We look for the biaxial strain in the (001) plane that brings the volume per atom of AlInAsP (Pmm2) to 23.302 Å³, with a tolerance of 0.030 Å³. Each run uses PBEsol in GPAW 26.7.0. You can run the calculation only at -3, -2, -1 and 0 %.

You start at 0 % and obtain 23.988 Å³. The current value is too high. From physics we know that stretching a crystal usually gives it more volume, so -2 % is the sensible next choice. It yields 23.536 Å³. A linear estimate from the last two runs points to about -3.0 %. You take the closest setting, -3 %, and get 23.295 Å³. This lies within the tolerance, so the search stops.